Among 13 crystals of space group I4/mmm, we seek one with a mean nearest-neighbour distance of 2.65 Å within 0.02 Å. The mean nearest-neighbour distance is calculated for one candidate at a time with PET-OMat-S in UPET 0.3.1.

The table below lists the previously known mean atomic mass of each candidate.

```
candidate   mean atomic mass (u)
Cd                         112.4
LaFe2P2                     62.5
ScFe5Sn2C2                  58.6
Zn3Ge                       67.2
SrCu2S2                     55.8
GdFe2Si2                    65.0
La2TeO2                     87.5
Sr4Sb2O                     87.1
CrMo2                       81.3
V8Cr                        51.1
Co2NiRuSi8                  41.9
Mn3Ga                       58.6
Co5Ni4                      58.8
```

As earlier results for crystals of space group I4/mmm show, candidates whose mean atomic mass is higher usually have a mean nearest-neighbour distance that is larger as well. The search is steered by this trend.

For the first candidate, ScFe5Sn2C2, the calculation yields 2.13 Å. With the result too low, Cd is selected for its higher mean atomic mass (112.4 u). Its calculated value is 2.99 Å. From a straight line through the last two results, a mean atomic mass of about 91.1 u is expected to meet the target. The remaining candidate nearest to this is La2TeO2, at 87.5 u, giving 2.63 Å. This identifies the crystal sought, and no further candidates need to be examined.